# Finding the biaxial strain in the (001) plane at which Ba2HfRuO6 (P4/mmm) reaches a chosen maximum atomic spin moment

The question here is at which biaxial strain in the (001) plane the maximum atomic spin moment of Ba2HfRuO6 (P4/mmm) reaches 0.984 μB, within 0.020 μB. Calculations with PBEsol in GPAW 26.7.0 answer it. Since the calculations can only be done at -1.6, -0.8, 0, +0.8 and +1.6 %, the question really comes down to which of these settings gets closest.

At +1.6 %, the starting point, the result is 1.286 μB.

Starting at an extreme setting has a useful consequence here: the value was too high, so every remaining candidate lies on the same side. The next run used 0 % and returned 0.934 μB.

Now the target is caught between 0 % and +1.6 %, so +0.8 % comes next. It gives 0.981 μB.

Since this is within the tolerance, the search is finished, with three runs in total.